Finding the share of S replaced by Se that gives Ta3S4 (C2/m) a chosen mean nearest-neighbour distance

At which share of S replaced by Se does the mean nearest-neighbour distance of Ta3S4 (C2/m) come to 2.622 Å, within 0.006 Å? The following runs with MACE-MPA-0 in MACE settle this. The workflow can run calculations only at 0, 25, 50, 75 and 100 %.

Our first setting is 25 %. The result is 2.506 Å. This is below the target, and one run does not show which way to go, so a second run is made at 50 %. It gives 2.527 Å.

That step helped but did not reach the target. A run further on, at 100 %, gives 2.620 Å. The result is within the tolerance, which ends the search.